Which of the crystals that contain oxygen has the wanted volume per atom

There are 10 crystals that contain oxygen to choose from. We want one whose volume per atom is 14.2 Å³, to within 0.4 Å³. The volume per atom is calculated for each candidate in turn, with SevenNet 0.13.0 at the SevenNet-l3i5 level.

The table below gives the known mean atomic mass of each candidate.

<table>
<tr><th>candidate</th><th>structure</th><th>mean atomic mass (u)</th></tr>
<tr><td>Sr4V3O10</td><td>I4/mmm</td><td>39</td></tr>
<tr><td>KScO2</td><td>R-3m</td><td>29</td></tr>
<tr><td>Mg3NiSi2O8</td><td>Pmc2_1</td><td>23</td></tr>
<tr><td>TaNbO5</td><td>Pm</td><td>51</td></tr>
<tr><td>LaTeO</td><td>Cmce</td><td>94</td></tr>
<tr><td>La2MgMnO6</td><td>R-3</td><td>45</td></tr>
<tr><td>LaZnSbO</td><td>P4/nmm</td><td>86</td></tr>
<tr><td>LaCuO3</td><td>cubic perovskite</td><td>50</td></tr>
<tr><td>Hf4TeS3O20</td><td>Pm</td><td>45</td></tr>
<tr><td>Li4YNbO6</td><td>C2</td><td>25</td></tr>
</table>

The choice is guided by earlier results for crystals that contain oxygen. They show that a higher mean atomic mass mostly comes with a larger volume per atom. The search begins with LaZnSbO, which gives 21.8 Å³. This is too high. So we pick a crystal with a lower mean atomic mass: La2MgMnO6, at 45 u. It gives 12.0 Å³. Drawing a straight line through the last two results gives a mean atomic mass of about 54 u. We pick TaNbO5, whose mean atomic mass of 51 u is closest. It gives 14.3 Å³. This crystal matches the target within the tolerance. The search is done.